The problem is to find which of 13 crystals of space group P3m1 has an elastic constant C11 of 133.4 GPa, within 5.0 GPa. The elastic constant C11 is calculated with PET-MAD-S 1.6 in UPET, for one candidate at a time. For each candidate, the volume per atom has already been calculated. The table gives these values.

| candidate | volume per atom (Å³) |
|---|---|
| Zn3Cd3Te5Se | 30.8 |
| AlGaSbP | 24.8 |
| ScAlIn4As6 | 27.5 |
| Zn5HgTe5S | 28.1 |
| Si3C | 14.5 |
| Al3AsP2 | 21.3 |
| Ga3In2AuSb6 | 30.9 |
| NbWSiC | 13.1 |
| LiInTe2 | 32.8 |
| Ga3As2P | 21.9 |
| Zn2AsI | 27.6 |
| AlAuSe2 | 25.4 |
| HgGeBi2 | 35.9 |

Earlier results for crystals of space group P3m1 show that those with a larger volume per atom mostly have a lower elastic constant C11. This guides the choice of the next candidate.

Starting with Zn2AsI, we obtain 84.0 GPa. The value lies below the target, which points to a crystal with a smaller volume per atom. For AlGaSbP, with 24.8 Å³, the result is 102.2 GPa. A straight line through the last two results puts the target at a volume per atom of about 20.0 Å³. Of the remaining candidates, Al3AsP2 comes nearest (21.3 Å³), and it gives 143.7 GPa. A linear estimate from the last two results places the target near a volume per atom of 22.2 Å³. The closest remaining candidate is Ga3As2P, with 21.9 Å³. It yields 132.7 GPa. This meets the requirement, and the search is complete after four runs.